The aim is to find which of 11 crystals that contain cadmium has an effective electron mass of 0.85 mₑ, within 0.01 mₑ. The effective electron mass is calculated with r2SCAN in the unnamed plane-wave code, one candidate at a time. Earlier calculations give the band gap of each candidate, listed below.

| candidate | structure | band gap (eV) |
|---|---|---|
| Mg3Zn2CdSe3S3 | P31m | 2.374 |
| Mg4BeCdTe6 | Cm | 2.796 |
| ZnCd4Te5 | Imm2 | 1.219 |
| ZnCdHgO3 | C2/m | 0.698 |
| ZnCdGe2O6 | R3 | 2.719 |
| AlCd2AgTe4 | P1 | 0.630 |
| ZnCd4HgSe5S | P1 | 0.895 |
| Cd2HF3 | Pn-3m | 3.343 |
| MgCd2WO6 | I4/m | 2.387 |
| Cd5S4O | I-4m2 | 1.169 |
| Zn2CdTe3 | P3m1 | 1.342 |

Among crystals that contain cadmium, a larger band gap has mostly gone with a larger effective electron mass in earlier results. The search uses this as a guide. First, ZnCd4HgSe5S is calculated: 0.09 mₑ. Too low, so we move to a larger band gap: Mg4BeCdTe6, with 2.796 eV, gives 0.19 mₑ. This is too low, so a crystal with a larger band gap is next: Cd2HF3, at 3.343 eV. It gives 0.86 mₑ. This lies within tolerance, so this crystal is the one sought.